## Screening single layers that contain tellurium for a chosen maximum atomic spin moment

The task is to find, among 11 single layers that contain tellurium, a crystal with a maximum atomic spin moment of 4.22 μB, give or take 0.20 μB. We compute the candidates one by one with PBEsol in VASP 6.6.1.

Earlier calculations give the mean nearest-neighbour distance of each candidate. They are listed below.

```
candidate  mean nearest-neighbour distance (Å)
VMn2SbTe5                                2.812
CoBiSbTe4                                2.825
Ti3WTe6S2                                2.552
V2Te3S                                   2.491
CrWSn2Te6                                2.739
FeTe                                     2.528
MnBi2Te4                                 2.957
CrSnTe3                                  2.737
FeBiSbTe4                                2.893
VMoTeS3                                  2.404
VPtTe2Se2                                2.513
```

Earlier results for single layers that contain tellurium show that a larger mean nearest-neighbour distance mostly goes with a larger maximum atomic spin moment. This guides the choice.

We start with VMoTeS3, which gives 0.00 μB.

Since the result is too low, the next candidate has a larger mean nearest-neighbour distance: FeBiSbTe4, at 2.893 Å, giving 3.05 μB.

This is too low, so we pick a crystal with a larger mean nearest-neighbour distance: MnBi2Te4, at 2.957 Å. It gives 4.16 μB.

This is the crystal we wanted. We stop here.